### Worked exercise: screening crystals that contain cobalt for a given net spin moment per atom

The exercise asked which of 8 crystals that contain cobalt had a net spin moment per atom of 1.28 μB, within 0.04 μB. The net spin moment per atom was calculated with PBE in Quantum ESPRESSO, one candidate at a time. The table below lists the volume per atom of each candidate, taken from earlier calculations.

```
candidate,volume per atom (Å³)
VFeCoGe (F-43m),11.848
Sr2Cd5Co5 (P-6m2),20.287
MnCoCuPd (Pmm2),13.154
CrCoO4 (Cmcm),11.815
TlCo2S2 (I4/mmm),18.164
Co3Ni3Cu2 (R-3m),11.229
Al6Co3AgPt2 (P-3m1),13.474
MnFeCo6 (P4/mmm),11.198
```

Among crystals that contain cobalt, earlier results showed that the net spin moment per atom was mostly smaller where the volume per atom was larger. The search followed this trend.

For the first candidate, Al6Co3AgPt2, the calculation gave 0.11 μB. The value lay below the target, so the search moved to a smaller volume per atom. For MnFeCo6, with 11.198 Å³, the calculation gave 1.85 μB. The linear estimate from the last two runs was a volume per atom of about 11.944 Å³. Among the crystals left, VFeCoGe, at 11.848 Å³, was nearest, and its calculation gave 0.49 μB. Drawing a straight line through the last two results, we estimated that the target lay at a volume per atom of about 11.470 Å³. The closest remaining candidate was Co3Ni3Cu2 (11.229 Å³), which gave 0.86 μB. After four runs, the search was stopped. The results gathered and the guiding rule placed the volume per atom of the wanted crystal between 11.198 Å³ and 11.229 Å³, but no remaining candidate had a value there. Of the crystals computed, Co3Ni3Cu2 came closest, with 0.86 μB.